For Ga2HgSe4 (I-4), we search for the strain along [001] under uniaxial stress that brings the volume per atom to 25.58 Å³ within 0.01 Å³. Each run is a PBEsol calculation in GPAW 26.7.0. Keep in mind that calculations can be run only at 0, +1, +2 and +3 %, so the answer has to be one of these settings.

We start at 0 % and obtain 25.47 Å³.

The result so far is too low, and stretching a crystal usually gives it more volume. On that basis the search continues with +1 %, which returns 25.52 Å³.

Drawing a straight line through the last two results, we expect the target at about +2.2 %. The nearest setting we can use is +2 %, and it gives 25.58 Å³.

This is within the tolerance, so the search ends here.

The table below lists all of the runs described above, in the order in which they were made.

```
strain (%),volume per atom (Å³)
0,25.47
1,25.52
2,25.58
```